Search over pressure for a set lattice parameter c of HgI (I4/mmm)

The question is which pressure brings the lattice parameter c of HgI (I4/mmm) to 11.7711 Å, within 0.0030 Å. Calculations with rev-vdW-DF2 in Quantum ESPRESSO answer it. The available settings are 0, 1, 2 and 3 GPa. No others can be run.

Starting at 0 GPa yields 11.8157 Å. The value so far is too high. It is known that pressure usually shortens the lattice parameters. This points to 1 GPa. The run there gave 11.7933 Å. A straight line through the last two runs reaches the target near 2.0 GPa. The nearest available setting is 2 GPa. It gives 11.7711 Å. The search is done. The setting 2 GPa gives 11.7711 Å, which meets the target.